The aim here is to find the pressure that gives MgPbS2 (P3m1) a mean nearest-neighbour distance of 2.444 Å, within 0.005 Å. All runs use r2SCAN, in GPAW 26.7.0. Values can be obtained at 0, 2, 4 and 8 GPa, but not in between.

The first setting is 0 GPa. It gives 2.547 Å. The next run uses 2 GPa and gives 2.514 Å. This choice follows from the last result, which was too high, and from the fact that pressure usually brings the atoms closer together. By a linear estimate from the last two runs, the target lies at about 6.2 GPa. The next run is at 8 GPa, the closest setting. It gives 2.441 Å. This is within the tolerance. The search ends here.